Calculations with PBE in VASP are used to identify which of 10 crystals of space group Pmm2 has a density of 10.38 g/cm³, to within 0.50 g/cm³. They are done one candidate at a time.

Each candidate's mean atomic mass is available beforehand and is shown in the table.

| candidate | mean atomic mass (u) |
|---|---|
| AgPtW2 | 167.66 |
| HfTa3W2N6 | 97.76 |
| BaSrZrTiO6 | 46.00 |
| MgZn3S4 | 43.59 |
| WMoAsP | 96.42 |
| AlGa3P4 | 45.01 |
| ZrHfNb2O8 | 48.63 |
| TiNbAl4CuRu | 51.66 |
| LiTi2AlO6 | 22.57 |
| Li3Al2Pd3 | 49.26 |

The choice is guided by earlier results for crystals of space group Pmm2, which show that those with a higher mean atomic mass mostly have a higher density.

We begin with LiTi2AlO6, which gives 2.81 g/cm³. Since the value lies below the target, WMoAsP follows, with its higher mean atomic mass of 96.42 u. It yields 10.34 g/cm³. This agrees with the target of 10.38 g/cm³ within the tolerance, which identifies the crystal sought after two runs.